Finding the pressure that gives CuI (zinc blende) a target density

The question addressed here is what pressure gives CuI (zinc blende) a density of 6.46 g/cm³, to within 0.01 g/cm³. Each step is a calculation with LDA, carried out in VASP 6.6.1. The available settings are limited to 0, 0.5, 1 and 2 GPa.

Starting at 0.5 GPa, the value obtained is 6.30 g/cm³. The current value is too low, and pressure raises the density. The search therefore continued with 1 GPa, which produced 6.35 g/cm³. From a linear estimate the target should lie at roughly 2.10 GPa. The run is made at 2 GPa, the closest available setting, and returns 6.45 g/cm³. This is within the tolerance of the target, so the search ends here.